Take LaAuGe (P6_3mc). Which pressure gives it a mean nearest-neighbour distance of 2.7691 Å, to within 0.0007 Å? We'll find out by running PBEsol in the unnamed code. Runs are possible at 0, 0.5, 1, 1.5 and 2 GPa. That's the full list.

We start at 1 GPa. That gives 2.7731 Å. The last value was too high. We know pressure usually brings the atoms closer together. That tells us the side to search. 1.5 GPa is next, and it gives 2.7696 Å. That is within the tolerance. We stop here.